The question is at which pressure the change in volume per atom of Al2CoRu (Heusler) reaches -7.7 %, within 0.3 %. Calculations with PBEsol in SIESTA 5.4.2 answer it. Calculations are available only at 5, 10, 15 and 20 GPa.

The initial run at 5 GPa yields -2.3 %. The value from the first run, made at an extreme setting, exceeds the target. With the search thus confined to one side, 15 GPa follows and gives -6.2 %. A linear estimate from the last two runs puts the target near 18.8 GPa. The closest setting available is 20 GPa, which gives -7.9 %. The result meets the target of -7.7 % within the tolerance, so the search stops here.